Among 13 crystals of space group P3m1 that contain arsenic, one with an elastic constant C12 of 33.7 GPa, within 2.0 GPa, is sought. The elastic constant C12 is obtained with PET-MAD-S 1.6 in UPET 0.3.1, one candidate per run.

The volume per atom of each candidate is known from earlier calculations and is listed below.

| candidate | volume per atom (Å³) |
|---|---|
| BaSrCdAs2 | 30.640 |
| B4Sb2AsP | 15.362 |
| GaBAsP | 16.791 |
| Al8Sb3As2P3 | 24.323 |
| AlGaIn4As6 | 26.553 |
| AlB3AsP3 | 14.111 |
| Al3AsPN | 17.615 |
| HfTiAsC | 14.564 |
| AlGaIn4Sb2As4 | 28.663 |
| Al3SbAsN | 20.118 |
| AlIn2SbAs2 | 28.470 |
| Ga3In3As2N4 | 16.887 |
| GaIn2As2P | 25.647 |

The candidates are crystals of space group P3m1 that contain arsenic. For such crystals of space group P3m1 that contain arsenic, earlier results link a larger volume per atom with a lower elastic constant C12 in most cases. The choice relies on this link.

1. For the first candidate, Al3AsPN, the elastic constant C12 comes out as 63.3 GPa.
2. The value exceeds the target, so the search moves to a larger volume per atom. Al8Sb3As2P3, at 24.323 Å³, gives 44.1 GPa.
3. On a linear estimate, the target corresponds to a volume per atom of about 27.957 Å³. Among the candidates not yet tried, AlIn2SbAs2 is closest with 28.470 Å³. Its result is 36.5 GPa.
4. Joining the two most recent results by a straight line indicates a volume per atom of about 29.998 Å³. Among those left, BaSrCdAs2 (30.640 Å³) lies nearest and gives 33.6 GPa.

This is within the tolerance. The search ends after four runs with this crystal.